Among 11 crystals that contain germanium, one with a density of 2.899 g/cm³ is sought. The tolerance is 0.100 g/cm³. Calculations run one by one with UPET and PET-OMAD-S.

For each candidate, the mean atomic mass is known in advance:

| candidate | structure | mean atomic mass (u) |
|---|---|---|
| Si3Ge2Sn2Pb | Fmm2 | 84.27 |
| Si3Ge11 | Cm | 63.08 |
| Si6Ge7Sn | C2 | 56.83 |
| SiGe7Sn4 | P3m1 | 84.28 |
| Si4GeC3 | P-4m2 | 27.63 |
| YGaGe | P-62m | 77.09 |
| GeSnSeS3 | C2/m | 61.08 |
| SiGe | P6_3/mmc | 50.36 |
| Si3Ge2Sn | P3m1 | 58.04 |
| TiNbGe2 | Cmmm | 71.51 |
| Li9Ge4 | P6_3/mmc | 27.15 |

The choice of candidate follows a rule for crystals that contain germanium. In earlier results, a higher mean atomic mass mostly came with a higher density.

1. The calculation for TiNbGe2 comes first. Its density is 7.365 g/cm³.
2. The target is lower. Hence Li9Ge4 is tried, whose mean atomic mass is lower at 27.15 u. Its value is 2.962 g/cm³.

This crystal meets the target of 2.899 g/cm³. The search ends here.